## Matching a target surface energy within a set of films with (10-10) faces

A search is made among 13 films with (10-10) faces for a surface energy of 0.784 J/m², within 0.100 J/m². One candidate at a time is calculated, with PET-MAD-S 1.6 in UPET 0.3.1.

Values of mean nearest-neighbour distance from earlier calculations are given for each candidate in the table below.

| candidate | crystal structure | film | mean nearest-neighbour distance (Å) |
|---|---|---|---|
| NiS(10-10) | NiAs type | 11.8 Å | 2.32 |
| ZrTaB2(10-10) | R-3m | 3.9 Å | 2.15 |
| Mg2Sn(10-10) | P-62m | 4.9 Å | 2.99 |
| TaW2(10-10) | CdI2 type | 7.9 Å | 2.60 |
| Mg5Pb(10-10) | P-62m | 19.3 Å | 3.15 |
| AlAgO2(10-10) | R-3m | 5.0 Å | 1.84 |
| NbMoAs2(10-10) | P-3m1 | 8.6 Å | 2.50 |
| Al2In(10-10) | CdI2 type | 13.3 Å | 2.81 |
| HfTi2N3(10-10) | P-3m1 | 8.0 Å | 2.03 |
| Mg5Au(10-10) | R32 | 6.2 Å | 2.78 |
| Ti2NbAl3(10-10) | P-3m1 | 15.6 Å | 2.65 |
| Al3Pt2(10-10) | P-3m1 | 7.3 Å | 2.47 |
| Ti2AlC(10-10) | P6_3/mmc | 8.0 Å | 2.23 |

Previous results for films with (10-10) faces indicate that a larger mean nearest-neighbour distance mostly comes with a lower surface energy. Candidates were chosen with this in mind.

1. HfTi2N3(10-10) is calculated first. Its surface energy comes out as 2.845 J/m².
2. Since the last value exceeds the target, a candidate with a larger mean nearest-neighbour distance is chosen. Al2In(10-10) (2.81 Å) gives 0.422 J/m².
3. A linear estimate from the last two results places the target near a mean nearest-neighbour distance of 2.69 Å. The closest remaining candidate, Ti2NbAl3(10-10) at 2.65 Å, gives 2.116 J/m².
4. From a straight line through the two latest results, a mean nearest-neighbour distance of about 2.78 Å is expected to meet the target. Mg5Au(10-10), with 2.78 Å, is nearest among the remaining ones. Result: 0.793 J/m².

With this, a crystal matching the target of 0.784 J/m² is identified. The search ends here.